The effective electron mass across crystals that contain carbon: locating a target value

For 11 crystals that contain carbon, the effective electron mass is computed candidate by candidate with mBJ in VASP until one reaches 0.371 mₑ within 0.050 mₑ. Input structures were relaxed with PBE in a separate step.

From earlier calculations, the candidates have the following band gaps:

<table>
<tr><th>candidate</th><th>structure</th><th>band gap (eV)</th></tr>
<tr><td>SiSn2CO8</td><td>C2</td><td>4.388</td></tr>
<tr><td>Ag2CO3</td><td>C2/m</td><td>2.411</td></tr>
<tr><td>Sn2CO6</td><td>C222</td><td>3.401</td></tr>
<tr><td>Ge2CO6</td><td>C222</td><td>5.666</td></tr>
<tr><td>SiCO4</td><td>F-43m</td><td>7.639</td></tr>
<tr><td>Si2PbC3</td><td>Imm2</td><td>1.288</td></tr>
<tr><td>Na4ZrCO6</td><td>C2</td><td>6.088</td></tr>
<tr><td>BaCNClO</td><td>P2_1/m</td><td>6.856</td></tr>
<tr><td>SnC2O6</td><td>C222</td><td>3.792</td></tr>
<tr><td>TiSiC2</td><td>P6_3mc</td><td>1.304</td></tr>
<tr><td>HfSiC2</td><td>R3m</td><td>1.952</td></tr>
</table>

Candidates are ordered using a trend found earlier for crystals that contain carbon, in which a larger band gap mostly goes with a larger effective electron mass.

Starting with HfSiC2, the effective electron mass is 0.752 mₑ.

Since the result is too high, the next candidate has a smaller band gap. Si2PbC3, with 1.288 eV, gives 0.352 mₑ.

This crystal is therefore identified as the one sought, and no further candidates are examined.